At which isotropic strain does the volume per atom of GaAs (zinc blende) reach 22.29 Å³, within 0.08 Å³? We answer this with r2SCAN calculations in the unnamed plane-wave code. The available settings are -4.97, -0.91, -0.61 and 0 %. No other settings can be run.

The first run, at 0 %, gives 22.75 Å³.
The current result is too high. It is known that a stretched lattice has more volume per atom. This points to -0.91 %, which gives 22.13 Å³.
A linear estimate from the last two runs puts the target near -0.68 %. We run at -0.61 %, the closest setting, and get 22.33 Å³.
This lies within the tolerance. The search stops here, after three runs.